## Sifting through crystals that contain oxygen for a given Debye temperature

Which of 12 crystals that contain oxygen has a Debye temperature of 861.18 K, within 10.00 K? Calculations with MACE-MPA-0 in MACE 0.3.16, one candidate at a time, can find out.

Each candidate comes with a known mean atomic mass, shown in the following table.

```
candidate            mean atomic mass (u)
Na2AlInSi4O12 (C2)                     25
Ag2ReTcO8 (I-4)                        52
NbPbAsO6 (P312)                        52
ScPO4 (Cmmm)                           23
CuO (P4_2/mmc)                         40
LaY3Ta2Nb2O16 (C2)                     50
MgGa2O4 (spinel)                       33
La4AlCuO8 (C2/m)                       55
LuY3Si6N8O6 (Cm)                       34
NaTiTa2O6 (Fm-3m)                      53
Ca2MgO3 (P-3m1)                        25
Zn4Ga2O7 (P6_3/mmc)                    39
```

Earlier results for crystals that contain oxygen show that those with a higher mean atomic mass mostly have a lower Debye temperature, which helps guide the choice. First up is Ag2ReTcO8, with a result of 157.04 K. Below the target, then. Next in line is ScPO4, chosen for its lower mean atomic mass of 23 u, and it gives 863.74 K. That matches the target of 861.18 K, so this crystal is the one sought.